The task was to determine at which biaxial strain in the (110) plane YBi2ClO4 (P4/mmm) has an electronic permittivity of 5.63 to within 0.01. I answered it with PBEsol runs in VASP. In this setup, runs are possible only at 0, +0.75, +1.5 and +2.25 %.

Starting point: 0 %, result 5.76. Because the first result was too high at the extreme setting, only one side of the range is left to search. I took +1.5 % next and obtained 5.67.

The linear estimate from the two latest runs is +2.17 %. Taking the nearest setting, +2.25 %, I obtained 5.63. The result lies within the tolerance of the target, so no further runs are needed.